This page records a search for the share of Hf replaced by Zr that gives HfO2 (P4_2/nmc) a band gap of 5.26 eV, within 0.04 eV. All runs were made with r2SCAN in VASP 6.6.1. The runs are restricted to 0, 25, 50, 75 and 100 %.

A first run at 50 % gives 4.84 eV. The result is too low, and the direction cannot be told from a single run. At 100 %, 4.57 eV is then found. The direction was wrong, so the other side is tried at 25 %. This yields 5.02 eV. The value moved toward the target without reaching it. Going further, to 0 %, gives 5.29 eV. With this, the target of 5.26 eV is met within the tolerance, and the search is ended.